For AlGa3O6 (Cm), which biaxial strain in the (001) plane brings the volume per atom to 10.381 Å³, within 0.040 Å³? We calculate it with LDA, using SIESTA. Only -3, -1.5, 0, +1.5 and +3 % are possible settings for a run here.

At 0 % the result is 9.971 Å³. The value so far is too low. Since stretching a crystal usually gives it more volume, the next setting to try is +3 %, and it gives 10.392 Å³. That is within the tolerance, so the search stops here.